We ask at which biaxial strain in the (110) plane the density of Ta (bcc) reaches 16.129 g/cm³, within 0.030 g/cm³. We answer this with optB88-vdW calculations in CP2K. Calculations are available only at 0, +1.5, +3 and +4.5 %.

At 0 %, the first calculation yields 16.559 g/cm³. The current result is too high. It is known that stretching a crystal usually lowers its density. This points to +3 %, which yields 16.142 g/cm³. This agrees with the target within the tolerance, and the search ends.